This run series determines the biaxial strain in the (001) plane at which the mean nearest-neighbour distance of In2AsP (Pm) reaches 2.6150 Å, within 0.0006 Å. Each run is a SevenNet-l3i5 calculation in SevenNet 0.13.0. Runs are possible only at the following settings: -0.5, 0, +0.5 and +1 %.

The search starts at 0 %. The result is 2.6103 Å.

The value so far is too low. Since stretching a crystal usually moves its atoms apart, the next setting is taken from the side this points to. That setting is +0.5 %. It gives 2.6149 Å.

This meets the tolerance. The workflow ends the search.